### Which of the crystals of two elements had the wanted maximum zone-centre phonon frequency without LO shift

The goal was to find, among 10 crystals of two elements, a crystal with a maximum zone-centre phonon frequency without LO shift of 550.15 cm⁻¹, give or take 8.00 cm⁻¹. Candidates were calculated one by one with PBE in GPAW 26.7.0. The mean nearest-neighbour distance of the candidates had been calculated before, and the values appear in the table below.

```json
[
  {"candidate": "TiSb", "structure": "NiAs type", "mean nearest-neighbour distance (Å)": 2.8077},
  {"candidate": "SiGe7", "structure": "Amm2", "mean nearest-neighbour distance (Å)": 2.4647},
  {"candidate": "TaP", "structure": "I4_1md", "mean nearest-neighbour distance (Å)": 2.5356},
  {"candidate": "ScF3", "structure": "ReO3 type", "mean nearest-neighbour distance (Å)": 2.0295},
  {"candidate": "Li2Ag", "structure": "P6/mmm", "mean nearest-neighbour distance (Å)": 2.6692},
  {"candidate": "AlCu3", "structure": "P4/mmm", "mean nearest-neighbour distance (Å)": 2.6002},
  {"candidate": "WO3", "structure": "ReO3 type", "mean nearest-neighbour distance (Å)": 1.9137},
  {"candidate": "GaSb", "structure": "wurtzite", "mean nearest-neighbour distance (Å)": 2.6873},
  {"candidate": "LiPd", "structure": "WC type", "mean nearest-neighbour distance (Å)": 2.6431},
  {"candidate": "SiC", "structure": "rock salt", "mean nearest-neighbour distance (Å)": 2.0326}
]
```

The choice of candidates drew on a pattern seen earlier in crystals of two elements: where the mean nearest-neighbour distance was larger, the maximum zone-centre phonon frequency without LO shift was mostly lower.

1. The calculation for AlCu3, the first candidate, gave 283.28 cm⁻¹.
2. With the result too low, the next pick was WO3, whose mean nearest-neighbour distance was smaller at 1.9137 Å. It gave 550.16 cm⁻¹.

With that result, the search had found its crystal after two runs.